**Matching a required effective electron mass within crystals that contain oxygen**

Sought: one of 11 crystals that contain oxygen with an effective electron mass of 2.53 mₑ, within 0.03 mₑ. Candidates are calculated one at a time with RPBE+U in VASP. Geometries come from a prior relaxation with PBE.

For each candidate, the band gap from earlier calculations is:

```
candidate       structure  band gap (eV)
LaGd3O6              P3m1            3.9
Na3PO4              I-42m            4.1
Sc2O3               P-3m1            3.5
Zn3Al2GaTl3O12         Cm            0.9
Zn3AlGa2Tl3O12         Cm            0.8
GdScO3               P3m1            3.6
Na3VO4              I-42m            4.3
ZnSnO2               P3m1            0.6
Na3BiO4             I-42m            1.6
Sr2ZrTiO6          P4/mcc            2.9
Gd2O3               P-3m1            3.9
```

For crystals that contain oxygen, earlier results link a larger band gap to a larger effective electron mass in most cases. The choice follows this rule.

1. The first candidate is Sr2ZrTiO6, with an effective electron mass of 0.81 mₑ.
2. The value lies below the target, so Na3VO4 is chosen for its larger band gap, 4.3 eV. It yields 2.54 mₑ.

That is close enough to the target, and this crystal is the one looked for.